# The Fermi velocity of crystals of space group I4/mmm that contain tungsten: selecting a candidate with a desired value

The search covers 8 crystals of space group I4/mmm that contain tungsten, of which one with a Fermi velocity of 8.4 ×10⁵ m/s, to within 0.1 ×10⁵ m/s, is required. Each candidate is calculated individually with PBEsol in Quantum ESPRESSO. Previous calculations supply the following values of the mean nearest-neighbour distance for the candidates.

```json
[
  {"candidate": "WAs2", "mean nearest-neighbour distance (Å)": 2.654},
  {"candidate": "WGe2", "mean nearest-neighbour distance (Å)": 2.673},
  {"candidate": "TiW2", "mean nearest-neighbour distance (Å)": 2.698},
  {"candidate": "Al3W", "mean nearest-neighbour distance (Å)": 2.692},
  {"candidate": "Nb2W", "mean nearest-neighbour distance (Å)": 2.772},
  {"candidate": "NiW2", "mean nearest-neighbour distance (Å)": 2.638},
  {"candidate": "NbW2", "mean nearest-neighbour distance (Å)": 2.743},
  {"candidate": "V2W", "mean nearest-neighbour distance (Å)": 2.608}
]
```

The choice is guided by a trend in earlier results for crystals of space group I4/mmm that contain tungsten: those with a larger mean nearest-neighbour distance mostly show a higher Fermi velocity.

1. The first candidate is NiW2, for which the Fermi velocity comes out as 2.1 ×10⁵ m/s.
2. The result lies below the target. A candidate with a larger mean nearest-neighbour distance is therefore selected, namely NbW2, at 2.743 Å, and its calculation yields 8.4 ×10⁵ m/s.

The result matches the target of 8.4 ×10⁵ m/s, so this crystal is the one sought.